## Finding the biaxial strain in the (10-10) plane that gives ZnTe (P6_422) the right band gap

Calculations with SG4 in VASP are used to track down the biaxial strain in the (10-10) plane at which the band gap of ZnTe (P6_422) comes to 0.52 eV, allowing a margin of 0.01 eV. Runs are available at -3, -2, -1 and 0 % and at no other settings.

At −1 %, the opening run comes out at 0.50 eV. That is too low, but a single run does not reveal which way to go, so a second run follows at −3 %. It gives 0.42 eV. The step took the value further from the target. Trying the other side, at 0 %, gives 0.52 eV. With that, the target of 0.52 eV is met within the tolerance, and three runs turned out to be enough.

Gathered in one place, the runs look like this, listed from first to last.

```
strain (%),band gap (eV)
-1,0.50
-3,0.42
0,0.52
```